Calculations with PBEsol in VASP are made for one candidate at a time to find which of 11 crystals of space group I4_1/amd has an electronic permittivity of 3.241 to within 0.050. Earlier calculations give the following values of minimum direct gap for the candidates.

| candidate | minimum direct gap (eV) |
|---|---|
| ScAsO4 | 3.6 |
| LiAlO2 | 6.3 |
| YPO4 | 6.0 |
| LuNbO4 | 4.0 |
| ZrO2 | 4.1 |
| LaPO4 | 5.0 |
| HfSiO4 | 5.7 |
| LaVO4 | 3.0 |
| ScPO4 | 5.0 |
| Li3BN2 | 3.2 |
| SrCu2O2 | 1.8 |

Guiding rule, from earlier results for crystals of space group I4_1/amd: the minimum direct gap and the electronic permittivity mostly move in opposite directions, so a larger minimum direct gap points to a lower electronic permittivity.

Starting with YPO4, the calculated electronic permittivity is 3.349.

Above target. The next candidate, LiAlO2, has a larger minimum direct gap of 6.3 eV and returns 3.213.

The search ends here with this crystal. Total: two runs.